### Determination of the strain along [100] under uniaxial stress at which Sc4AlN5 (I4/mmm) attains a prescribed volume per atom

Calculations with PBE, performed in Quantum ESPRESSO, are used to find the strain along [100] under uniaxial stress that brings the volume per atom of Sc4AlN5 (I4/mmm) to 11.12 Å³ within 0.01 Å³. Only the settings -2, -1, 0, +1 and +2 % could be sampled in the runs.

The search is started at 0 %, which yields 10.98 Å³. Because stretching a crystal usually gives it more volume, and the current value is too low, the search was moved to +2 %. There, 11.12 Å³ was obtained. Since the deviation from 11.12 Å³ is within the tolerance, this setting was accepted and the search was terminated after two runs.